The search covers 8 films that contain titanium. Target: a work function of 3.84 eV, tolerance 0.04 eV. Each candidate is calculated separately with LDA in CP2K. Known mean nearest-neighbour distances of the candidates, from earlier calculations, are as follows.

<table>
<tr><th>candidate</th><th>crystal structure</th><th>film</th><th>mean nearest-neighbour distance (Å)</th></tr>
<tr><td>TiNiSi(110)</td><td>half-Heusler</td><td>5.9 Å</td><td>2.293</td></tr>
<tr><td>ZrTiN(100)</td><td>Pmn2_1</td><td>7.9 Å</td><td>2.035</td></tr>
<tr><td>Ti2AlMo(110)</td><td>Heusler</td><td>8.9 Å</td><td>2.618</td></tr>
<tr><td>ZrTiSi3Ge(100)</td><td>C2</td><td>4.3 Å</td><td>2.473</td></tr>
<tr><td>TiSiGe(001)</td><td>C2/c</td><td>8.7 Å</td><td>2.498</td></tr>
<tr><td>TiCoSi(001)</td><td>Pnma</td><td>10.2 Å</td><td>2.318</td></tr>
<tr><td>Ti2CO(11-20)</td><td>R-3m</td><td>9.0 Å</td><td>2.037</td></tr>
<tr><td>TiNiSi4(11-20)</td><td>R-3m</td><td>3.6 Å</td><td>2.276</td></tr>
</table>

Among films that contain titanium, mean nearest-neighbour distance and work function mostly rise together in earlier results: a larger mean nearest-neighbour distance goes with a larger work function. The search uses this.

First run: TiSiGe(001), giving 3.90 eV.

The result is above the target, so the next candidate has a smaller mean nearest-neighbour distance: TiCoSi(001), at 2.318 Å. It gives 3.83 eV.

This crystal satisfies the requirement, so no further candidates are checked. Total: two runs.